### Selecting among crystals that contain scandium by elastic constant C12

We screened 10 crystals that contain scandium for an elastic constant C12 of 279 GPa, within 5 GPa, by calculating one candidate at a time with MACE-MPA-0 in MACE 0.3.16.

The volume per atom of each candidate, known from earlier calculations, is listed below.

```
candidate     structure  volume per atom (Å³)
ScTaBO            P-6m2                  11.8
LaScB4C4           P4/m                  10.3
ScAl2InN4          P3m1                  12.8
LaScCu2Te2O2       P4mm                  19.2
ScHf4N5            I4/m                  11.6
Sc2AlInN4        I4/mmm                  11.2
GdScO3             P3m1                  13.0
Sc2AlGa3P5N        P31m                  20.6
LaScCO              R3m                  15.3
Sc2Al3Pd3         P-4m2                  16.6
```

Previous results on crystals that contain scandium showed the volume per atom and the elastic constant C12 mostly moving in opposite directions, those with a larger volume per atom having a lower elastic constant C12. This guided the search.

We began with LaScCO, which gave 57 GPa. The value lay below the target, and the search moved to a smaller volume per atom. The candidate LaScB4C4, with a volume per atom of 10.3 Å³, gave 276 GPa. This crystal was accordingly the one sought, and no further candidates were examined after two runs.